### Finding the biaxial strain in the (0001) plane that gives GePb2S3 (P-3m1) a wanted mean nearest-neighbour distance

At which biaxial strain in the (0001) plane does the mean nearest-neighbour distance of GePb2S3 (P-3m1) reach 2.8522 Å, within 0.0030 Å? This is answered with PBEsol calculations in Quantum ESPRESSO 7.5. Only the following settings can be run: -2.4, -1.2, 0, +1.2 and +2.4 %.

The first run, at 0 %, gives 2.8254 Å. So far the result is too low. From physics we know that stretching a crystal usually moves its atoms apart. Following that, the next run is at +1.2 %, which gives 2.8390 Å. A straight line through the last two runs reaches the target at about +2.4 %. The nearest available setting is +2.4 %, which gives 2.8524 Å. This is within the tolerance, so the search stops here.